We have been working through 11 crystals that contain sodium to find one with a lattice thermal conductivity at 300 K of 2.87 W/(m K), within 0.70 W/(m K), by calculating the lattice thermal conductivity at 300 K of each candidate in turn with PET-OMAD-S in UPET 0.3.1.

The following table lists the candidates together with their mean atomic mass, known in advance.

```
candidate  structure  mean atomic mass (u)
NaInS2          R-3m                    50
Na2HgO2       I4/mmm                    56
NaCoO2          R-3m                    28
NaCuO2          C2/m                    30
NaAlO2          R-3m                    20
NaNbO3           R3c                    33
Na2O          rutile                    21
NaLiTe        P4/nmm                    53
CsNaS         P4/nmm                    63
NaTlO2          R-3m                    65
NaInSe2         R-3m                    74
```

Among crystals that contain sodium, a higher mean atomic mass has generally gone together with a lower lattice thermal conductivity at 300 K in earlier results, so the search was steered accordingly. The search opened with NaCoO2, which gave 30.86 W/(m K). This is too high, so we turned next to a crystal with a higher mean atomic mass, namely NaInSe2, whose mean atomic mass is 74 u. It gave 1.74 W/(m K). This is too low, so we turned next to a crystal with a lower mean atomic mass, namely CsNaS, whose mean atomic mass is 63 u. It gave 1.23 W/(m K). The calculation for CsNaS did not follow the rule of thumb and led away from the target, so the mean atomic mass cannot be the whole story. We pressed on with the remaining candidates. With the value below the target, we moved to NaLiTe, whose mean atomic mass of 53 u is lower, and found 2.07 W/(m K). The result was too low. We therefore chose a candidate with a lower mean atomic mass, NaNbO3 with 33 u, and obtained 3.17 W/(m K). The search therefore stopped with this crystal as the one being looked for.